Calculations with r2SCAN, performed with VASP 6.6.1, are used to establish at which pressure the lattice parameter c of In5CuAgSn (P4mm) comes to 17.7277 Å within 0.0200 Å. The settings open to calculation are restricted to 0, 0.5, 1 and 1.5 GPa.

The search is begun at 0.5 GPa, where 17.8237 Å is obtained. The value obtained so far is too high. Since pressure usually shortens the lattice parameters, the next run is made at 1 GPa, which gives 17.7550 Å. The last step went in the right direction but not far enough, so the next run is made at 1.5 GPa. It gives 17.6772 Å. Neither 1 GPa nor 1.5 GPa gives a result within the tolerance, even though these two neighbouring settings bracket the target of 17.7277 Å. The closer of the two is 1 GPa, with 17.7550 Å. By linear interpolation, the target would be met at about 1.18 GPa.